Target for this search: a density of 7.07 g/cm³ for Cd4TeSeS2 (Amm2), within 0.10 g/cm³, set by choosing the share of Cd replaced by Hg. The runs are done with PET-OMat-S in UPET. We can run the calculations at 0, 25, 50, 75 and 100 %, and at no other settings.

The first run, at 100 %, gives 7.34 g/cm³. Starting from an end setting gave a result that is too high. The search therefore proceeds in the one direction left open, to 75 %, where the result is 6.78 g/cm³. Neither 75 % nor 100 % is close enough, although these neighbouring settings give results on either side of 7.07 g/cm³. Of the two, 100 % is closer, at 7.34 g/cm³. A linear estimate between them reaches the target at roughly 88 %.